Among 10 crystals that contain sulfur, I searched for one with a transverse speed of sound within 0.07 km/s of 3.08 km/s, calculating the candidates one at a time with PBEsol in GPAW 26.7.0. Earlier calculations give the volume per atom of all candidates, as listed below.

```
candidate         volume per atom (Å³)
Cd2HgSeS2 (P3m1)                  26.0
AlInS3 (R3c)                      19.2
Al2GaInS6 (R3)                    18.5
Ge3Se2S (Immm)                    20.6
MgS (rock salt)                   17.4
Zn2TeS (P-4m2)                    23.3
ZnSnSeS (P3m1)                    24.9
MgHgS2 (P-4m2)                    24.0
Ba3PbS4 (Pm-3m)                   30.5
Cs4SnS4 (P-43m)                   36.9
```

For crystals that contain sulfur, earlier results indicate that a larger volume per atom mostly goes with a smaller value of transverse speed of sound, and I chose the candidates with this in mind. I started with Ba3PbS4, which gives 2.26 km/s. The result lies below the target, so the next candidate was Cd2HgSeS2, with a smaller volume per atom of 26.0 Å³. Its result is 1.62 km/s. The rule of thumb failed for Cd2HgSeS2, whose result moved away from the target. The volume per atom is not the only factor, so I went on with the search. Since the result is too low, the next candidate has a smaller volume per atom. I chose MgS (17.4 Å³), which gives 4.53 km/s. A straight line through the last two results puts the target at a volume per atom of about 21.7 Å³. Of the remaining candidates, Ge3Se2S comes nearest, at 20.6 Å³. It gives 3.05 km/s. This crystal meets the target of 3.08 km/s, and I ended the search here.